The aim is to find the pressure that gives TiNb3N4 (R-3m) a lattice parameter a of 3.0516 Å, within 0.0009 Å. This is worked out with a series of calculations using AM05 in SIESTA 5.4.2. The possible settings are 0, 1.5, 3 and 6 GPa. Runs at other values are not an option.

To begin with, a run at 0 GPa gives 3.0607 Å. Physics gives a clear hint here, since pressure usually shortens the lattice parameters. As the value so far is too high, the next step is 3 GPa, which yields 3.0518 Å. That is close enough, and the search ends.